**Screening crystals that contain nitrogen for a given effective hole mass**

Among 9 crystals that contain nitrogen, one is sought whose effective hole mass equals 0.35 mₑ within 0.01 mₑ. Each candidate is calculated in turn with r2SCAN in the unnamed plane-wave code.

The following table summarizes the band gap of the candidates, as obtained in earlier calculations.

| candidate | band gap (eV) |
|---|---|
| MgZn3C4N8 (R-3m) | 2.46 |
| Mg2TaN3 (C2/m) | 1.54 |
| ScBN2 (P3m1) | 1.70 |
| AlN (rock salt) | 5.52 |
| AlGa7N8 (Cm) | 2.64 |
| Sc7AlN8 (Fmm2) | 0.98 |
| AlGa4P4N (R3m) | 0.60 |
| Sc3AlGaN5 (Cmcm) | 0.76 |
| Ga7BN8 (Pm) | 2.66 |

Earlier results for crystals that contain nitrogen show that those with a larger band gap mostly have a larger effective hole mass. This guides the choice of candidates.

1. The first calculation is made for Ga7BN8 and yields 0.53 mₑ.
2. Because the last result is too high, the search moves to a crystal with a smaller band gap, namely Sc7AlN8 (0.98 eV). The result is 0.38 mₑ.
3. From the last two results, a linear estimate puts the target at a band gap of about 0.64 eV. The best match among the remaining candidates is AlGa4P4N, with 0.60 eV. It gives 0.27 mₑ.
4. A straight line fitted to the previous two results reaches the target at a band gap of about 0.88 eV. Of those not yet calculated, Sc3AlGaN5 (0.76 eV) comes nearest and yields 0.35 mₑ.

This crystal meets the target of 0.35 mₑ within the tolerance, and the search ends after four runs.